The target is a defect formation energy of 6.878 eV, with a tolerance of 0.300 eV. The candidates are 12 point defects in crystals that contain scandium. The defect formation energy comes from MACE-MPA-0 calculations in MACE 0.3.16, one crystal at a time. Earlier calculations give the outward shift of the neighbours of each candidate. They are listed below.

| candidate | crystal structure | defect | mean outward shift of neighbours (Å) |
|---|---|---|---|
| YScAl2N4 | R-3m | Sc vacancy, cell of 31 atoms | 0.096 |
| ScInCdO4 | R3m | In vacancy, cell of 27 atoms | 0.321 |
| Sc4InN5 | R-3m | N vacancy (site 1 of 3), cell of 29 atoms | 0.132 |
| ScAg | CsCl type | Ag vacancy, cell of 31 atoms | -0.052 |
| Sc2InN3 | P-3m1 | N vacancy (next to 6 Sc), +3% biaxial strain in the (0001) plane, cell of 23 atoms | 0.080 |
| Ba2ScTaO6 | P4/mmm | Sc-on-Ba antisite, cell of 30 atoms | -0.058 |
| ScInCu2O4 | P2/m | In-on-Cu antisite (site 2 of 2), cell of 32 atoms | 0.120 |
| Y2Sc3InN6 | Pm | Y vacancy (site 1 of 2), cell of 35 atoms | 0.197 |
| ScZnInO4 | Imma | O vacancy (next to 2 In, 1 Sc and 1 Zn), cell of 27 atoms | 0.043 |
| ScNi2 | cubic Laves | Sc-on-Ni antisite, cell of 24 atoms | 0.031 |
| Sc2SO2 | P6_3/mmc | O vacancy, cell of 29 atoms | 0.140 |
| YSc4GaN6 | P2/m | N vacancy (site 2 of 4), cell of 23 atoms | 0.095 |

Earlier results for point defects in crystals that contain scandium show that a larger outward shift of the neighbours mostly goes with a higher defect formation energy. This guides the choice of candidates. First candidate: the N vacancy in YSc4GaN6, with a defect formation energy of 3.530 eV. Too low. The O vacancy in Sc2SO2 is chosen next for its larger outward shift of the neighbours of 0.140 Å. The result is 5.802 eV. The value falls short. Moving to a larger outward shift of the neighbours, the next candidate is the Y vacancy in Y2Sc3InN6 (0.197 Å). It gives 7.170 eV. The search ends with this crystal, after three runs. Its result is within the tolerance.